This part concerns LaYO3 (P3m1). Using PBEsol calculations in VASP, I search for the pressure at which its c-axis lattice thermal conductivity at 300 K is 5.77 W/(m K), give or take 0.20 W/(m K). I have set up calculations at 0, 1.5, 3 and 6 GPa only. Settings between these values are not possible.

At 0 GPa I get 5.06 W/(m K).

First run: extreme setting, value too low. Remaining settings lie on one side. Run at 1.5 GPa gives 5.80 W/(m K). That is close enough to the target of 5.77 W/(m K), and the search ends here.